At which share of Sc replaced by Ti does the density of states near the Fermi level of ScRu (CsCl type) reach 0.284 states/eV per atom, within 0.020 states/eV per atom? We answer this with PBEsol calculations in Quantum ESPRESSO. Our setup supports runs at 0, 50, 75 and 100 % only.

Starting at 50 %, the calculation gives 0.503 states/eV per atom.

This is too high, and one run does not show which way to move, so the second run goes to 100 %. It gives 0.285 states/eV per atom. This value falls within the tolerance, and the search concludes.